Minimum direct gap of B2SbAs (R3m) as a function of strain along [0001] under uniaxial stress

The aim is to find the strain along [0001] under uniaxial stress at which the minimum direct gap of B2SbAs (R3m) equals 1.556 eV to within 0.010 eV. Calculations were performed with r2SCAN in VASP. Prior to these calculations, the crystal structures were relaxed with PBEsol. Within this data set, the setting takes the values -2, -1, 0, +1 and +2 % only.

The initial calculation at 0 % yields 1.666 eV. Too high. With only one run, the direction is unknown, so +1 % was tried next. The result is 1.716 eV.

Drawing a straight line through the last two points places the target at about -2.2 %. The run at -2 %, the nearest available setting, gives 1.555 eV. This is within the tolerance, and the search ends after three runs.